Screening crystals of three elements by transverse speed of sound

Among 10 crystals of three elements, the aim was a transverse speed of sound of 2.5 km/s to within 0.1 km/s. Each candidate was calculated in turn with CHGNet 0.3.0 in the chgnet package. Values of volume per atom for all candidates were already available from earlier calculations:

| candidate | structure | volume per atom (Å³) |
|---|---|---|
| CsMnF3 | cubic perovskite | 16.77 |
| Mg3NiO4 | Pm-3m | 9.52 |
| SnSO | P2_13 | 16.20 |
| Mg2Cd3S5 | I-4m2 | 24.98 |
| VIr3O6 | R3 | 10.93 |
| SrZrO3 | cubic perovskite | 14.80 |
| MnCO3 | R-3c | 10.85 |
| MgCr2O4 | spinel | 10.92 |
| Y2AlN3 | Immm | 12.92 |
| TiV3O8 | P2/m | 10.41 |

We relied on a trend seen earlier for crystals of three elements, where those with a larger volume per atom mostly had a lower transverse speed of sound.

The first candidate was Mg2Cd3S5, with a transverse speed of sound of 1.8 km/s. To bring the value up, we picked CsMnF3, with a smaller volume per atom of 16.77 Å³, and obtained 2.1 km/s. The result was below the target, so SrZrO3 came next, at a smaller volume per atom of 14.80 Å³. It gave 3.5 km/s. A linear estimate from the last two results gave a volume per atom of about 16.21 Å³. The closest remaining candidate was SnSO (16.20 Å³), which gave 2.5 km/s. It met the target of 2.5 km/s, so no further crystals were examined.